Search over pressure for the target minimum direct gap of CaSn2PbO6 (Amm2)

The goal is the pressure that brings the minimum direct gap of CaSn2PbO6 (Amm2) to 2.53 eV, with a tolerance of 0.03 eV. The runs use PBE in GPAW. The available runs cover 0, 2, 4 and 8 GPa and no other settings.

The first run, at 0 GPa, gives 2.25 eV.

The opening run at the extreme setting falls short of the target. This leaves settings on one side only, and 4 GPa comes next, with a result of 2.54 eV.

That is within the tolerance, which ends the search after two runs.

To reach exactly 2.53 eV, interpolation between the runs suggests a setting of about 3.86 GPa.